Which of 11 crystals that contain selenium has a Young's modulus of 29.0 GPa, within 2.0 GPa? The Young's modulus is determined for one candidate at a time with SIESTA using vdW-DF-C09. For each of the candidates, the volume per atom has already been calculated in earlier work, and these values are collected in the table below.

| candidate | volume per atom (Å³) |
|---|---|
| CdSe (zinc blende) | 28.821 |
| K2Se (antifluorite) | 36.484 |
| HfSeS (P-3m1) | 23.040 |
| CaSn3Se4 (Pm-3m) | 27.108 |
| MgSe (zinc blende) | 26.830 |
| Zn2TeSe (P3m1) | 25.279 |
| HgSe (zinc blende) | 29.923 |
| In2SeS (P-6m2) | 27.772 |
| Zn2SeS (R3m) | 20.697 |
| CaSn3Se2S2 (P4/mmm) | 25.603 |
| PtSeS (P-3m1) | 18.940 |

Among crystals that contain selenium, earlier results indicate that a larger volume per atom mostly goes together with a lower Young's modulus, which served as a guide in selecting the next candidate. The search starts with K2Se, for which the calculation gives 21.5 GPa. Because the last value is too low, CdSe is chosen next for its smaller volume per atom of 28.821 Å³, yielding 36.7 GPa. Too high a result leads next to HgSe, whose volume per atom of 29.923 Å³ is larger, and the calculation gives 28.1 GPa. This value matches the target of 29.0 GPa within the tolerance, so this crystal is the one sought.